At which pressure the volume per atom of Ge5Sn (P3m1) reaches 25.31 Å³, within 0.10 Å³, is determined below by a series of PBE calculations in GPAW 26.7.0. The available runs are restricted to the settings 0, 1.5, 3 and 6 GPa.

The first run, at 6 GPa, gives 23.72 Å³. It is known that pressure lowers the volume per atom. With the present value too low, the appropriate next setting is 3 GPa, and it gives 24.70 Å³. The last two results, joined by a straight line, reach the target at roughly 1.1 GPa. At 1.5 GPa, the nearest available setting, the result is 25.29 Å³. This lies within the tolerance, and the search is complete after three runs.